**CsSbP2O8 (P-3): finding the strain along [0001] under uniaxial stress that gives the wanted uniaxial stress**

The task: find the strain along [0001] under uniaxial stress at which CsSbP2O8 (P-3) has a uniaxial stress of −0.52 GPa, within 0.05 GPa. We use PBEsol in VASP 6.6.1 for each run. Pick from -1.6, -0.8, +0.8 and +1.6 %. Those are the only settings we can run.

The first try is at −0.8 %, and it gives −0.26 GPa. With the value too high, we look to what we know: more stretching needs more tensile stress. This points to −1.6 %, which gives −0.51 GPa. That is within the tolerance, so the search stops here.